Screening crystals of space group P4/mmm for a target formation energy

To find which of 10 crystals of space group P4/mmm came to a formation energy of −3.15 eV/atom, within 0.10 eV/atom, candidates were calculated singly in VASP with PBEsol.

The mean atomic mass was already known for each candidate and is listed below.

| candidate | mean atomic mass (u) |
|---|---|
| ZrTaAl2 | 82 |
| Sr2ZrTaO6 | 54 |
| Sr2ScVO6 | 37 |
| Yb2TiSnO6 | 61 |
| Al6CoNi4Pt | 54 |
| Sr2TiFeO6 | 37 |
| KNb2BiO6 | 53 |
| Nd2HgGeO6 | 66 |
| CdPbSeS | 108 |
| Be2PtRu | 79 |

In earlier results for crystals of space group P4/mmm, those with a higher mean atomic mass tended to have a higher formation energy. Candidates were chosen with this in mind. The search began with CdPbSeS, which gave −0.47 eV/atom. Too high. The search moved to a lower mean atomic mass and chose Yb2TiSnO6, at 61 u, which gave −2.85 eV/atom. A candidate with a lower mean atomic mass was needed because the result was too high. Sr2ZrTaO6, with 54 u, gave −3.16 eV/atom. Sr2ZrTaO6 met the target with −3.16 eV/atom, after three runs.